Calculations with PBEsol in Quantum ESPRESSO serve to find the pressure that brings the Young's modulus of NbC (rock salt) to 552 GPa, to within 1 GPa. Calculations are available only at 0, 2, 4 and 6 GPa, so the answer must be chosen from these settings.

The search begins at 0 GPa with a value of 542 GPa. The opening run, at the outermost setting, returned a value that is too low. The remaining candidates all lie on one side of it, so 4 GPa follows, with a result of 562 GPa. A linear estimate from the last two results puts the target at about 2.0 GPa, so the run is made at 2 GPa, the closest setting available, and gives 552 GPa. This agrees with the target of 552 GPa within the tolerance, so the search ends after three runs.